**A search among films with (001) faces that contain platinum for a given surface energy**

The task is to identify, among 12 films with (001) faces that contain platinum, one with a surface energy of 2.27 J/m² within 0.06 J/m². Calculations with MEAM in LAMMPS 22 Jul 2025 are carried out for one candidate at a time.

Earlier calculations provide the mean nearest-neighbour distance for every candidate, as set out in the following table.

| candidate | crystal structure | film | mean nearest-neighbour distance (Å) |
|---|---|---|---|
| Ni3Pt(001) | C2/c | 5.5 Å | 2.4970 |
| Cu2Pt(001) | I4/mmm | 4.9 Å | 2.5807 |
| PtMo(001) | Pmma | 14.7 Å | 2.7211 |
| Pt2Mo(001) | Immm | 16.5 Å | 2.7109 |
| Ni2Pt(001) | P2/m | 18.8 Å | 2.5151 |
| CoPt(001) | Pmma | 4.6 Å | 2.4972 |
| Cu4Pt(001) | Immm | 19.7 Å | 2.5385 |
| AlPt(001) | P2_13 | 7.4 Å | 2.4649 |
| Ni3Pt2(001) | C2/m | 4.1 Å | 2.4617 |
| NiPt3(001) | C2/c | 6.6 Å | 2.6521 |
| Pt(001) | fcc | 21.8 Å | 2.7585 |
| VPt2(001) | Immm | 12.6 Å | 2.6861 |

Earlier results for films with (001) faces that contain platinum show that those with a larger mean nearest-neighbour distance mostly have a higher surface energy, and this guides the choice of candidates. The search started from NiPt3(001), for which the calculated surface energy is 1.66 J/m². The last result is too low, so a crystal with a larger mean nearest-neighbour distance was taken next: Pt(001), with a mean nearest-neighbour distance of 2.7585 Å. It gave 2.27 J/m². This identifies the crystal sought, and no further candidates need to be examined.